## SrLi2Nb2O7 (Cmcm): setting the mean nearest-neighbour distance with the biaxial strain in the (001) plane

We want to find the biaxial strain in the (001) plane at which SrLi2Nb2O7 (Cmcm) has a mean nearest-neighbour distance of 2.0254 Å, give or take 0.0010 Å. To find it, we run PET-OMat-S calculations in UPET 0.3.1. The available settings are limited to -1.5, -0.75, 0, +0.75 and +1.5 %.

Our first try is at 0 %, which gives 2.0298 Å.

Our current value is too high, and stretching a crystal usually moves its atoms apart. The search therefore moves to −0.75 %, which gives 2.0256 Å. This lies within the tolerance around the target of 2.0254 Å, and the search stops after two runs.